At which biaxial strain in the (001) plane does the minimum direct gap of ScInN2 (C2/m) reach 1.031 eV, within 0.030 eV? This is answered with PBEsol calculations in VASP. The available settings are limited to 0, +1.5, +3 and +4.5 %.

Starting at +4.5 %, the calculation gives 0.890 eV. The first run used the setting at one end of the range, and its value came out too low. That leaves only the settings on one side, so +3 % is tried next. It gives 1.015 eV. The target was 1.031 eV. This result is within tolerance, and the search stops here.